### Crystals of space group I-4m2 that contain gold: search by maximum zone-centre phonon frequency without LO shift

We search 9 crystals of space group I-4m2 that contain gold for one with a maximum zone-centre phonon frequency without LO shift of 168.43 cm⁻¹, within 3.00 cm⁻¹, and calculate each candidate in turn with PBEsol in the unnamed code. The following table gives the mean nearest-neighbour distance of the candidates, taken from earlier calculations.

```
candidate   mean nearest-neighbour distance (Å)
SrCuAuGe2                                2.6917
LaCuAuGe2                                2.6588
SrZnAu5                                  2.7825
InAu2Pd                                  2.8874
In2AuBiSe2                               2.6662
TlAuTe2                                  2.8626
InNiAu2                                  2.8289
InAgAu2                                  2.8863
AlCuAu2                                  2.6869
```

Among crystals of space group I-4m2 that contain gold, a larger mean nearest-neighbour distance mostly goes with a lower maximum zone-centre phonon frequency without LO shift, according to earlier results. This guides which candidate we try. We start with SrZnAu5, which gives 180.68 cm⁻¹. This is too high, so we move to a crystal with a larger mean nearest-neighbour distance: TlAuTe2, with 2.8626 Å. It gives 138.02 cm⁻¹. Fitting a straight line to the last two results gives about 2.8055 Å for the mean nearest-neighbour distance. The closest candidate left is InNiAu2 (2.8289 Å), which yields 167.64 cm⁻¹. This crystal meets the target of 168.43 cm⁻¹, so the search ends after three runs.